Among 9 films with (001) faces that contain germanium, we seek one whose density of states near the Fermi level is 0.62 states/eV per atom, to within 0.02 states/eV per atom. Each candidate is calculated in turn with PBE, using Quantum ESPRESSO 7.5. Earlier work has established the mean nearest-neighbour distance of all candidates. The values are as follows.

```
candidate      crystal structure                     film  mean nearest-neighbour distance (Å)
Rh3Ge2As(001)                  –  10 Å, As at the surface                                2.475
WSiGe(001)                  Cmcm                   11.6 Å                                2.572
Ge(001)                    Pm-3m                   10.8 Å                                2.611
Ge3Te2O4(001)                  –   9 Å, Te at the surface                                2.132
NiPdGe(001)               P4/nmm                   18.9 Å                                2.440
Pd2SiGe(001)              P2_1/m                   18.9 Å                                2.469
Ge3Se2O4(001)                  –   9 Å, Se at the surface                                1.973
Ni2Ge(001)                  Pnma                    7.3 Å                                2.390
Ge3S2O4(001)                   –    9 Å, S at the surface                                1.917
```

For films with (001) faces that contain germanium, earlier results indicate that the density of states near the Fermi level is mostly higher where the mean nearest-neighbour distance is larger. The choice of candidate is guided accordingly.

Starting with Ge3Se2O4(001), we obtain 0.36 states/eV per atom. Since the value is too low, the next candidate should have a larger mean nearest-neighbour distance. We choose Ni2Ge(001) (2.390 Å), which gives 0.61 states/eV per atom. The result matches the target of 0.62 states/eV per atom within the tolerance, so this is the crystal we were looking for.